### Matching a target minimum optical phonon frequency within a set of crystals of space group Pmc2_1 that contain oxygen

Which of 8 crystals of space group Pmc2_1 that contain oxygen has a minimum optical phonon frequency of 67.0 cm⁻¹, within 3.0 cm⁻¹? Candidates are calculated one after another with PBEsol, run in the unnamed code.

Values of mean nearest-neighbour distance from earlier calculations are given for each candidate in the table below.

```
candidate  mean nearest-neighbour distance (Å)
ZnAlNO                                  1.8660
MgZnO2                                  1.9673
TiGeO4                                  1.8149
ZrTiO4                                  1.8929
AlCdNO                                  1.9208
TiSiO4                                  1.6805
CaAlNO                                  1.9399
WSnO5                                   1.8504
```

Previous results for crystals of space group Pmc2_1 that contain oxygen indicate that a larger mean nearest-neighbour distance mostly comes with a higher minimum optical phonon frequency. Candidates were chosen with this in mind.

First candidate: MgZnO2. Result: 95.6 cm⁻¹. The result is too high, so a crystal with a smaller mean nearest-neighbour distance is taken next: ZrTiO4, with 1.8929 Å. It gives 33.3 cm⁻¹. From a straight line through the two latest results, a mean nearest-neighbour distance of about 1.9331 Å is expected to meet the target. CaAlNO, with 1.9399 Å, is nearest among the remaining ones. Result: 125.7 cm⁻¹. A linear estimate from the last two results places the target near a mean nearest-neighbour distance of 1.9100 Å. The closest remaining candidate, AlCdNO at 1.9208 Å, gives 67.5 cm⁻¹. With this, a crystal matching the target of 67.0 cm⁻¹ is identified. The search ends here.